The aim is the shear strain between [001] and [100] at which the band gap of MgH2 (rutile) comes to 4.786 eV, within 0.009 eV. The runs use HSE06@PBE in GPAW 26.7.0. The geometries used here were relaxed with PBEsol in an earlier step. Only the settings 0, +2.25, +4.5 and +6.75 % can be computed.

Starting at 0 %, the value is 4.812 eV. An extreme setting was tried first and returned a value above the target. The search continues on the one side left, with +2.25 %, which gives 4.787 eV. This is within the tolerance, so the search ends.